Target: effective hole mass equal to 0.38 mₑ within 0.02 mₑ, among 11 crystals of space group P3m1 that contain sulfur. Method PBEsol, code GPAW 26.7.0, one candidate per run.

For reference, here is the band gap of every candidate, taken from earlier calculations:

| candidate | band gap (eV) |
|---|---|
| BaBeS2 | 1.16 |
| Mg3Zn3Se2S4 | 1.70 |
| MgCdHgS3 | 0.74 |
| Zn3Cd3Se2S4 | 1.11 |
| Cd2Pb2SeS3 | 1.18 |
| AlAgS2 | 1.77 |
| ZnSnSeS | 0.62 |
| MgCd5SeS5 | 0.93 |
| MgHgS2 | 0.80 |
| Mg5HgS6 | 1.41 |
| Al2CS | 1.55 |

The choice is guided by earlier results for crystals of space group P3m1 that contain sulfur, where a larger band gap mostly came with a larger effective hole mass.

BaBeS2 first: 0.75 mₑ. That is above target. Next is ZnSnSeS, with a smaller band gap of 0.62 eV. Result: 0.29 mₑ. A linear estimate through the last two runs gives about 0.73 eV in band gap. The closest candidate not yet run is MgCdHgS3, at 0.74 eV. It gives 0.27 mₑ. The rule of thumb fails for MgCdHgS3: its result is further from the target, so band gap is not all that counts. Since the value is too low, a larger band gap is needed. MgCd5SeS5, with 0.93 eV, gives 0.39 mₑ. That is close enough to 0.38 mₑ to be within the tolerance, so this crystal is the one sought.